This section looks for the pressure that gives Al4SbAsP2 (Pmm2) a lattice parameter a of 4.016 Å, within 0.005 Å. All runs use PET-OMat-S in UPET 0.3.1. Calculations are available only at 0, 1.5, 3 and 6 GPa.

A first calculation at 0 GPa yields 4.055 Å. A result that is too high calls for a change of setting. The change is chosen because pressure usually shortens the lattice parameters. 1.5 GPa is taken next. It yields 4.027 Å. Further in the same direction lies 3 GPa. The run there gives 4.002 Å. The search ends without a match. The results for the adjacent settings 1.5 GPa and 3 GPa bracket the target of 4.016 Å. Both miss the tolerance. The nearer result is 4.027 Å, from 1.5 GPa. A straight line between them crosses the target at about 2.2 GPa.